Looking through films with (11-20) faces for a set value of surface energy

We have 10 films with (11-20) faces and want the one whose surface energy is 1.440 J/m², give or take 0.040 J/m². Using PET-MAD-S 1.6+D3(BJ) in UPET 0.3.1, we compute the surface energy candidate by candidate. Earlier calculations give us the mean nearest-neighbour distance of every candidate, listed below.

| candidate | crystal structure | film | mean nearest-neighbour distance (Å) |
|---|---|---|---|
| CdSe(11-20) | wurtzite | 4.3 Å | 2.5770 |
| InBSbP(11-20) | P3m1 | 5.9 Å | 2.1406 |
| ZnSiN2(11-20) | P3m1 | 9.1 Å | 1.7535 |
| MgZnO2(11-20) | P3m1 | 4.9 Å | 1.8998 |
| Na2PdC2(11-20) | P-3m1 | 4.5 Å | 1.8650 |
| KZnP(11-20) | P6_3/mmc | 6.1 Å | 2.5472 |
| SrIn2P2(11-20) | P6_3/mmc | 4.1 Å | 2.5775 |
| HgSe(11-20) | wurtzite | 8.9 Å | 2.5858 |
| Ga2InSbAs2(11-20) | P3m1 | 8.5 Å | 2.5166 |
| Ga3SbAsP(11-20) | P3m1 | 8.2 Å | 2.4183 |

Earlier results give a guide for films with (11-20) faces: when the mean nearest-neighbour distance is larger, the surface energy is mostly lower. We begin with SrIn2P2(11-20), which gives 0.774 J/m². The value is too low. Going to a smaller mean nearest-neighbour distance, the next candidate is InBSbP(11-20) at 2.1406 Å, giving 0.792 J/m². Too low, so we move to a smaller mean nearest-neighbour distance and try ZnSiN2(11-20) (1.7535 Å), which gives 1.432 J/m². So this is the crystal we wanted, and the search ends here.